## Setting the transverse speed of sound of Al3GaSb4 (P-43m) by adjusting the share of Sb replaced by As

For Al3GaSb4 (P-43m), I determine with PET-MAD-S 1.6 calculations in UPET the share of Sb replaced by As at which the transverse speed of sound comes to 2.840 km/s within 0.030 km/s. Calculations were feasible at 0, 25, 50, 75 and 100 % and at no other setting.

My first run, at 0 %, gives 2.422 km/s.
My first result, obtained at one limit of the settings, was below the target. With only one direction left to explore, I ran 25 % next and obtained 2.597 km/s.
Drawing a straight line through the two most recent results, I place the target at about 60 %. The calculation at 50 %, the closest setting available, yields 2.768 km/s.
The last step went in the right direction but not far enough, so I continue to 75 %. This gives 2.940 km/s.
I end this search without a suitable setting. The target of 2.840 km/s falls between the results of the neighbouring settings 50 % and 75 %, and both lie outside the tolerance. The better of them is 50 %, giving 2.768 km/s. A straight-line estimate between them puts the target near 60 %.